In this section I look among 11 crystals that contain indium for one whose formation energy is −0.448 eV/atom, to within 0.060 eV/atom. Each candidate was calculated in turn with PET-OMat-S+D3(BJ), using UPET. For each candidate the mean atomic mass is already known. It is listed in the following table.

| candidate | mean atomic mass (u) |
|---|---|
| InAgS2 (I-42d) | 71.70 |
| Sc2AlInN4 (R-3m) | 35.97 |
| Al3GaIn2P6 (Cm) | 47.18 |
| In3AsP2 (Imm2) | 80.22 |
| In2SeS (P-6m2) | 85.17 |
| GaInAs2 (Pmc2_1) | 83.60 |
| Y3Sc2InN6 (P3m1) | 46.29 |
| Al2GaIn3Se3S3 (Cm) | 66.77 |
| Y2Sc2InN5 (R3m) | 45.26 |
| AlGaIn2As4 (P-42m) | 78.25 |
| GaIn2As3 (P3m1) | 87.35 |

To choose among the candidates, I rely on a trend seen in earlier results for crystals that contain indium: where the mean atomic mass is higher, the formation energy is mostly higher as well.

I began with Sc2AlInN4, for which the formation energy comes out as −1.299 eV/atom. This is too low, so I turned to a crystal with a higher mean atomic mass: Al2GaIn3Se3S3, whose mean atomic mass is 66.77 u. It gives −0.609 eV/atom. The straight line through the previous two points meets the target at a mean atomic mass near 73.96 u. I chose InAgS2, at 71.70 u, as the nearest remaining candidate and found −0.487 eV/atom. With this, I have found the crystal sought. The search took three runs.